## Biaxial strain in the (0001) plane as a means of setting the strain normal to the plane of Al2PN (R3m)

The aim here is to find the biaxial strain in the (0001) plane for which Al2PN (R3m) has a strain normal to the plane of 0.866 %, within 0.200 %, using MACE-MPA-0 calculations in MACE 0.3.16. Runs are limited to -3, -1.5, +1.5 and +3 %, and no intermediate settings are available.

The initial calculation at −3 % yields 1.724 %.

So far the value is too high. It is known that a crystal that is stretched in a plane usually gets thinner across it. The search therefore moves to −1.5 %, which gives 0.815 %.

This lies within the tolerance, and the search is complete after two runs in total.

Interpolated between the calculated points, 0.866 % is reached at about −1.58 %.